The question is at which biaxial strain in the (001) plane the in-plane stress of Mg5ZnO6 (Cmmm) reaches -3.28 GPa, within 0.30 GPa. Calculations with PBEsol in VASP are used to answer it. It should be recorded that runs were possible at -1, -0.5, +0.5 and +1 % and at no other settings.

The series began at +0.5 %, with a result of 1.55 GPa. Given that more stretching needs more tensile stress, a value that is too high indicates on which side the next setting should lie. Accordingly, -1 % was chosen and gave -3.43 GPa. This result falls within the accepted tolerance around the target of -3.28 GPa. No further setting was tested. For a result of exactly -3.28 GPa, interpolation between the runs indicates about -0.955 %.